The pressure at which the maximum zone-centre phonon frequency without LO shift of PbSe (rock salt) reaches 81 cm⁻¹, within 2 cm⁻¹, is sought here by calculations with PBEsol in VASP 6.6.1. The settings considered here are restricted to 0, 2, 4 and 6 GPa.

Starting at 0 GPa, the calculation gives 49 cm⁻¹. The first calculation used the setting at one end of the range and gave a value below the target. The search was accordingly restricted to the remaining side, where 4 GPa yielded 81 cm⁻¹. The result is therefore sufficiently close to the target of 81 cm⁻¹, and no further runs were needed.